This search uses SevenNet-l3i5+D3(BJ) in SevenNet to find out at which pressure the change in volume per atom of ZnAu2GeS4 (I-42m) comes to −7.09 %, within 0.30 %. Runs can be done only at 1.5, 3, 4.5 and 6 GPa, and at no other settings.

First up is 4.5 GPa, giving −5.51 %. Since the result is above the target and one run cannot show the way, the next run is at 1.5 GPa. It comes out at −1.91 %. A linear estimate from the last two runs points to about 5.8 GPa. The closest setting we can use is 6 GPa, and it gives −7.26 %. Close enough to −7.09 %, so no further runs are needed.